**Searching among crystals that contain aluminium for a given effective electron mass**

Which of 13 crystals that contain aluminium has an effective electron mass of 0.349 mₑ, within 0.020 mₑ? The effective electron mass is calculated for one candidate at a time with vdW-DF-C09 in SIESTA. The calculations start from structures that had already been relaxed with PBE. The following values of band gap come from earlier calculations on the candidates.

```
candidate          band gap (eV)
LaYAl2O6 (R32)             4.509
Zn2Al3GaO8 (Cm)            2.246
La2LuAlO6 (Pm)             3.606
Al5GaSb4AsP (Pm)           0.467
Al5GaAs5P (Pm)             1.360
Y2Al5BN8 (P3m1)            1.565
Al5GaSb2As3P (Pm)          0.590
AlGaCu2O4 (P-3m1)          1.237
Al5GaSb3As2P (Pm)          0.528
Al5GaInAs7 (Cm)            1.133
Al5GaSb5P (Pm)             0.451
AlGaS3 (C2/m)              1.354
AlGaIn2O6 (P-6m2)          1.472
```

Among crystals that contain aluminium, a larger band gap has mostly gone with a larger effective electron mass in earlier results, and the search uses this as a guide. For the first candidate, Al5GaAs5P, the result is 0.320 mₑ. The value falls short of the target. Next is Y2Al5BN8, which has a larger band gap (1.565 eV), and it gives 0.336 mₑ. This is the crystal the search was looking for, found after two runs.